## Determination of the biaxial strain in the (0001) plane that yields a target mean nearest-neighbour distance in Si (P6_3/mmc)

The aim is to identify the biaxial strain in the (0001) plane for which Si (P6_3/mmc) exhibits a mean nearest-neighbour distance of 2.362 Å within 0.001 Å. The calculations employ LDA as implemented in the unnamed code. The set of settings at which runs were possible comprises 0, +1.2, +2.4 and +3.6 % and no others.

The search starts at 0 % and returns 2.334 Å. The current value is too low. As stretching a crystal usually moves its atoms apart, the appropriate next setting is +2.4 %, for which the calculation returned 2.359 Å. The direction was right but the step too small. A run at +3.6 %, further along, gives 2.362 Å. The value thus meets the target of 2.362 Å within the stated tolerance, and the search ends here after three runs.